A target density of states near the Fermi level among crystals that contain aluminium

Which of 10 crystals that contain aluminium has a density of states near the Fermi level of 0.32 states/eV per atom, within 0.05 states/eV per atom? The density of states near the Fermi level is calculated for one candidate at a time with r2SCAN in GPAW. The crystal structures had been relaxed beforehand with a different method, LDA.

The table below lists the mean atomic masses of the candidates, which are already known.

```json
[
  {"candidate": "ZnAl4Pt (I422)", "mean atomic mass (u)": 61.40},
  {"candidate": "TiAlW2 (Heusler)", "mean atomic mass (u)": 110.63},
  {"candidate": "AlGa3SbN3 (P3m1)", "mean atomic mass (u)": 49.99},
  {"candidate": "AlGa3PN3 (P3m1)", "mean atomic mass (u)": 38.64},
  {"candidate": "Al3Co (Cu3Au type)", "mean atomic mass (u)": 34.97},
  {"candidate": "TiAlMo2 (Heusler)", "mean atomic mass (u)": 66.69},
  {"candidate": "TiAlNi2 (Heusler)", "mean atomic mass (u)": 48.06},
  {"candidate": "Al2Ga2AsN3 (Cm)", "mean atomic mass (u)": 38.79},
  {"candidate": "La2AlRuO6 (Fm-3m)", "mean atomic mass (u)": 50.19},
  {"candidate": "Al5Co2 (C2/m)", "mean atomic mass (u)": 36.11}
]
```

Among crystals that contain aluminium, a higher mean atomic mass has mostly gone with a higher density of states near the Fermi level in earlier results. The search uses this to choose among the candidates. Starting with La2AlRuO6, we obtain 0.44 states/eV per atom. This is too high, so a crystal with a lower mean atomic mass comes next. It is TiAlNi2, with a mean atomic mass of 48.06 u, and it gives 0.79 states/eV per atom. With TiAlNi2, the search moves away from the target. The mean atomic mass clearly does not account for everything. We proceed nonetheless. Since the value is too high, the next candidate should have a lower mean atomic mass. For Al5Co2 (36.11 u), the result is 0.38 states/eV per atom. The value lies above the target. A lower mean atomic mass is called for, and Al3Co, at 34.97 u, gives 0.32 states/eV per atom. The result falls within the tolerance around the target. This crystal is therefore the one looked for, found after four runs.